Calculations with SevenNet-l3i5+D3(BJ) in SevenNet are used to search 10 crystals of four elements for one with a shear modulus of 21.6 GPa, within 4.0 GPa. Only one candidate is calculated at a time. The mean nearest-neighbour distance of each candidate is known from earlier calculations and is listed in the table below.

```
candidate    structure  mean nearest-neighbour distance (Å)
Y2SiGeO7          C2/m                                 1.79
GaIn5Sb3As3         Cm                                 2.64
Sc3AlIn2N6          Cm                                 2.17
AlGaIn2O6        P-6m2                                 1.97
LaYTa2O8            P2                                 2.00
Ba3SrSn4O8          P1                                 2.23
TaAlPb2O6       P4/mmm                                 2.10
Hf2SiSnO8          P-1                                 1.91
Si4GeSnN8           Pm                                 1.76
AlGaAg2S4         Aem2                                 2.30
```

Earlier results for crystals of four elements show that those with a larger mean nearest-neighbour distance mostly have a lower shear modulus. This is used to guide the choice of the next candidate.

For AlGaIn2O6, taken first, the shear modulus comes out as 77.4 GPa. This is too high, so a crystal with a larger mean nearest-neighbour distance is taken next: AlGaAg2S4, whose mean nearest-neighbour distance is 2.30 Å. It gives 13.7 GPa. If the last two results are joined by a straight line, the target corresponds to a mean nearest-neighbour distance of roughly 2.26 Å. Among those not yet calculated, Ba3SrSn4O8 (2.23 Å) is nearest, and the result is 22.6 GPa. This crystal is therefore the one sought, and the search is ended.